### Target band gap of Ga5Sb4As (Cm) by varying the share of Ga replaced by Al

Using VASP 6.6.1 and PBEsol, we sought the share of Ga replaced by Al at which the band gap of Ga5Sb4As (Cm) comes to 0.678 eV, with a tolerance of 0.050 eV. Runs are available only at 0, 20, 60, 80 and 100 %.

At 0 %, the starting value is 0.000 eV.

With the first run at an extreme setting and its value too low, the search can only continue to one side. 60 % gives 0.531 eV.

From a straight line through the last two runs, the estimate is 77 %. The run at 80 %, nearest to it, gives 0.675 eV.

That is within tolerance, so no further run is needed. The search took three runs.